**Finding the strain along [1-100] under uniaxial stress that gives PtSe2 (CdI2 type) a target mean nearest-neighbour distance**

We look for the strain along [1-100] under uniaxial stress at which PtSe2 (CdI2 type) has a mean nearest-neighbour distance of 2.5064 Å, within 0.0010 Å, using PBE+D3(BJ) calculations in VASP. Calculations are available only at the following settings: -3, -2, -1 and 0 %.

The search begins at 0 %, with a result of 2.5263 Å. So far the result is too high. It is known that stretching a crystal usually moves its atoms apart. The search therefore continues with −1 % and obtains 2.5188 Å. The last two runs, joined by a straight line, point to about −2.7 %. The run at −3 %, the nearest setting, gives 2.5058 Å. Here the result meets the tolerance, and the search ends.